At which biaxial strain in the (100) plane does Sb2S3 (Pnma) have a density of 4.702 g/cm³, within 0.008 g/cm³? We answer this question with MACE-MPA-0+D3(BJ) calculations in MACE. Our runs are limited to the settings -1.5, -0.75, 0, +0.75 and +1.5 %.

We start at −1.5 % and obtain 4.786 g/cm³. The current value is too high, and stretching a crystal usually lowers its density. The next setting is therefore −0.75 %. It returns 4.746 g/cm³. Drawing a straight line through the last two results, we place the target at about +0.08 %. At 0 %, the nearest setting we can use, the result is 4.705 g/cm³. This lies within the tolerance of the target, so the search ends after three runs.